The question: which of 11 films that contain scandium has a band gap of 3.064 eV, within 0.100 eV? The band gap is calculated with r2SCAN in the unnamed code, one candidate at a time. The mean nearest-neighbour distance of every candidate is known from earlier calculations. Here they are.

\begin{tabular}{lrrr}
\hline
candidate & crystal structure & film & mean nearest-neighbour distance (Å) \\
\hline
ScAl3Ga2N6(010) & C2/m & 13.4 Å & 1.991 \\
ScRh(110) & CsCl type & 13.5 Å & 2.728 \\
ScOs2(10-10) & P6\_3/mmc & 8.9 Å & 2.609 \\
MgSc(110) & CsCl type & 7.6 Å & 3.064 \\
Sc2O3(0001) & R-3c & 9.6 Å & 2.023 \\
Sc2InN3(10-10) & P-3m1 & 11.1 Å & 2.126 \\
Sc2Ge2Te4Se(010) & Cm & 8.6 Å & 2.705 \\
YSc2In2N5(100) & C2/m & 4.7 Å & 2.122 \\
La3Sc2InCu6(110) & – & 7 Å, Sc at the surface & 2.824 \\
ScAlIn2N4(010) & Cm & 3.4 Å & 1.899 \\
ScVO4(101) & I4\_1/a & 8.8 Å & 1.773 \\
\hline
\end{tabular}

We know something from earlier results. In films that contain scandium, the band gap is mostly smaller when the mean nearest-neighbour distance is larger. The search uses this.

1. We calculate Sc2Ge2Te4Se(010) first. Its band gap is 1.129 eV.
2. We are below the target. We pick a crystal with a smaller mean nearest-neighbour distance. That is Sc2InN3(10-10), with 2.126 Å, and it gives 0.467 eV.
3. The rule of thumb does not hold for Sc2InN3(10-10). Its result moved away from the target. Clearly, the mean nearest-neighbour distance is not the only factor. We are below the target. We pick a crystal with a smaller mean nearest-neighbour distance. That is ScVO4(101), with 1.773 Å, and it gives 3.028 eV.

This crystal is the one sought. The search took three runs.